To find the pressure at which Si2SnC (Pmm2) has a mean nearest-neighbour distance of 2.0868 Å, within 0.0030 Å, a series of PET-OMat-S calculations was run in UPET 0.3.1. Runs can be performed at 0, 2.5, 5 and 10 GPa, and at no settings in between.

The search begins at 0 GPa, with a result of 2.1189 Å. At this point the result is too high. It is known that pressure usually brings the atoms closer together. This points the search toward 5 GPa, where the value is 2.0876 Å. The result lies within the tolerance, and the search is complete after two runs.